Goal: among 10 crystals of space group P4/mmm, find one with a c-axis thermal expansion coefficient at 300 K of 5 ×10⁻⁶/K (tolerance 1 ×10⁻⁶/K). Each candidate is calculated separately in VASP 6.6.1 at the PBEsol level. Known shear modulus values for the candidates, from earlier calculations:

| candidate | shear modulus (GPa) |
|---|---|
| TiVC2 | 212.7 |
| Al3Ag | 41.2 |
| TaAl3 | 43.8 |
| Cd3SnTe4 | 24.1 |
| K2PdCl4 | 8.3 |
| NbWSi4 | 169.9 |
| ZrTaC2 | 207.9 |
| ZrTaCN | 192.9 |
| ZrHfGe2 | 51.0 |
| ScAlN2 | 177.7 |

Among crystals of space group P4/mmm, a higher shear modulus mostly goes with a smaller c-axis thermal expansion coefficient at 300 K, according to earlier results. The choice follows this. Run 1 is ZrHfGe2. Result: 8 ×10⁻⁶/K. To bring the value down, ScAlN2 is chosen (shear modulus 177.7 GPa, higher). Result: 14 ×10⁻⁶/K. Contrary to the guide, ScAlN2 gives a result further from the target. The search goes on with the shear modulus as a rough pointer only. Since the value is too high, a crystal with a higher shear modulus is chosen next. This is ZrTaC2, with 207.9 GPa, and it gives 5 ×10⁻⁶/K. This is the crystal that was looked for, so the search stops here.